This entry finds the strain along [0001] under uniaxial stress at which the density of Cd3Te2Se (P3m1) reaches 5.992 g/cm³, within 0.004 g/cm³. Calculations with LDA in VASP supply each value. Only the settings -3.6, -2.4, -1.2 and 0 % are available for this search.

At 0 %, the first calculation gives 5.968 g/cm³. So far the result is too low, and stretching a crystal usually lowers its density. The next run therefore uses -2.4 % and yields 6.023 g/cm³. A straight line through the two latest results meets the target near -1.0 %. The closest available setting is -1.2 %, which gives 5.995 g/cm³. The value falls within the tolerance of the target, which ends the search.

The table below lists every run described above, in the order of execution.

\begin{tabular}{lr}
\hline
strain (\%) & density (g/cm³) \\
\hline
0 & 5.968 \\
-2.4 & 6.023 \\
-1.2 & 5.995 \\
\hline
\end{tabular}